I look among 11 crystals that contain aluminium for one with a minimum direct gap of 6.46 eV, within 0.10 eV. Each candidate is calculated separately with HSE06@PBE in GPAW. For the structures themselves I relied on a prior relaxation with PBEsol.

The following table gives the known mean atomic mass of every candidate.

```
candidate           mean atomic mass (u)
Ba2TaAlO6 (P4/mmm)                  57.9
Al2InBP4 (Pmm2)                     37.9
AlInBN3 (P3m1)                      32.4
Al2Ga2SbAs3 (Fmm2)                  67.5
Al3InAs4 (P-43m)                    61.9
LaYAl2Se6 (R32)                     75.6
LiAlH4 (P-43m)                       6.3
AlAsN2O (Cc)                        29.2
AlGa5As6 (P31m)                     68.8
AlB3P2N2 (P3m1)                     18.7
Al3P2N (Cmc2_1)                     26.2
```

I choose the candidates using a trend from earlier results: among crystals that contain aluminium, the minimum direct gap is mostly smaller where the mean atomic mass is higher.

Starting with LaYAl2Se6, I find 1.49 eV.

Too low. The next candidate should have a lower mean atomic mass, so I pick AlB3P2N2 (18.7 u), which gives 1.88 eV.

I need a higher value, so I go to a crystal with a lower mean atomic mass. For LiAlH4, with 6.3 u, I get 6.52 eV.

With this result I have found the crystal I was looking for.